Candidates are 12 antimony-doped crystals that contain nitrogen. Want change in volume per atom at 2.738 %, within 0.100 %. SevenNet-0 in SevenNet, one at a time. Each candidate already has a calculated distance to the site's neighbours. The values are below.

```
candidate	crystal structure	defect	mean distance to neighbours (Å)
Li5GaTeN2	P4/mmm	Sb-doped, cell of 36 atoms	2.8873
ZrN	rock salt	Sb-doped, cell of 32 atoms	2.5027
SiGeN2O	Cm	Sb-doped, cell of 30 atoms	2.0160
Si3N4	P6_3/m	Sb-doped, cell of 28 atoms	1.9922
Zr2SN2	P6_3/mmc	Sb-doped, cell of 40 atoms	3.0867
Si5GeN8	I-4	Sb-doped, cell of 28 atoms	2.0400
Si2GeN4	Pm	Sb-doped, cell of 28 atoms	1.9910
Ge3N4	I-43d	Sb-doped, cell of 28 atoms	2.0558
Si3Ge3N8	P-6	Sb-doped, cell of 28 atoms	2.0066
W2MoN3	P3m1	Sb-doped, cell of 48 atoms	2.1978
WN	wurtzite	Sb-doped, cell of 36 atoms	2.3108
CuPN2	I-42d	Sb-doped, cell of 40 atoms	2.0632
```

We pick using a trend seen before in antimony-doped crystals that contain nitrogen. Those with a larger distance to the site's neighbours mostly have a smaller change in volume per atom. The trend is not assumed beyond antimony-doped crystals that contain nitrogen.

Sb-doped ZrN first. Result: 1.789 %. This is below the target, so a crystal with a smaller distance to the site's neighbours is next: Sb-doped WN, with 2.3108 Å. It gives 1.289 %. Sb-doped WN moved away from the target, against the rule of thumb. So distance to the site's neighbours is not all that counts. Search continues. Under target, so smaller distance to the site's neighbours next. Candidate Sb-doped Si2GeN4, distance to the site's neighbours 1.9910 Å. Result: 2.695 %. That matches the target of 2.738 %. This is the crystal we looked for.